**Finding the biaxial strain in the (0001) plane that gives InAlN2 (R-3m) a chosen band gap**

At which biaxial strain in the (0001) plane does the band gap of InAlN2 (R-3m) come to 2.98 eV, within 0.01 eV? This is answered with calculations using GLLB-SC in GPAW. Before these calculations, the structures were relaxed with a different method, PBEsol. The choice is limited to -0.5, 0, +0.5 and +1 %, because runs were possible only at these settings.

We start at 0 %, which gives 3.17 eV.

This lies above the target. To find out which way to go, a second run is made at +1 %, and it gives 2.98 eV. This is within the tolerance, so the search ended after two runs.